The task is to identify which of 10 crystals that contain gallium has a band gap of 2.0 eV, within 0.1 eV. The band gap is calculated for one candidate at a time with PBE+D3(BJ) in CP2K 2026.2. The table below lists the known mean atomic mass for each candidate.

```
candidate	mean atomic mass (u)
Ga2O3 (C2/m)	37.49
Ga2In4SbAs5 (C2)	91.26
Al4Ga4P7N (Cm)	38.60
Al3Ga2BiAs4 (R3m)	72.91
GaIn3Sb2P2 (Fmm2)	89.96
GaAlSb2 (R3m)	85.06
Al2GaSb3 (P3m1)	81.49
Al3Ga2InN6 (Cm)	34.94
AlGa2N3 (P3m1)	34.74
AlGa2AsN2 (I-4m2)	44.89
```

Earlier results for crystals that contain gallium show that those with a higher mean atomic mass mostly have a smaller band gap. This guides the choice of the next candidate. For AlGa2N3, the first candidate, the calculated band gap is 2.2 eV. To lower the result, the next crystal has a higher mean atomic mass: Al4Ga4P7N, at 38.60 u. Its calculation gives 0.3 eV. A linear estimate from the last two results places the target near a mean atomic mass of 35.15 u. The closest remaining candidate is Al3Ga2InN6, at 34.94 u. Its result is 2.1 eV. This is the crystal in question, and no further candidates are examined.